The aim is to find the share of In replaced by Al at which the density of SrLiIn3P4 (P-43m) equals 2.46 g/cm³ to within 0.07 g/cm³. Calculations were performed with PET-OMat-S in UPET 0.3.1. Within this data set, the setting takes the values 0, 33.3, 66.7 and 100 % only.

A first run was made at 33.3 %. It gives 3.45 g/cm³. Too high. With only one run, the direction is unknown, so 100 % was tried next. The result is 2.42 g/cm³. This is within the tolerance, and the search ends after two runs.